At which pressure does the change in volume per atom of Ba2FePbO6 (Fm-3m) reach -2.201 %, within 0.300 %? Calculations with PBEsol+U in VASP answer this question. Only the following settings are available for the runs: 3, 6, 9 and 12 GPa.

At 12 GPa, the first run gives -7.030 %. A value that is too low, from a first run at an extreme setting, leaves settings on one side only. Next in line was 6 GPa, which gave -3.851 %.

A straight line through the last two runs reaches the target at about 2.9 GPa. The nearest available setting is 3 GPa, which gives -2.025 %. That is close enough to -2.201 %, so the search stops after three runs.